This entry determines the biaxial strain in the (001) plane at which the mean nearest-neighbour distance of Zr2HfNbO8 (P-4m2) reaches 2.0723 Å, within 0.0020 Å, using PBE calculations in VASP. Calculations are available only at the following settings: -1.5, -0.75, 0, +0.75 and +1.5 %.

The search begins at 0 %, with a result of 2.0652 Å. So far the result is too low, and stretching a crystal usually moves its atoms apart. The search therefore moves to +1.5 %, which gives 2.0804 Å. A straight line through the last two runs reaches the target at about +0.70 %. The nearest available setting is +0.75 %, which gives 2.0729 Å. Here the result is close enough to 2.0723 Å to fall within the tolerance, which ends the search.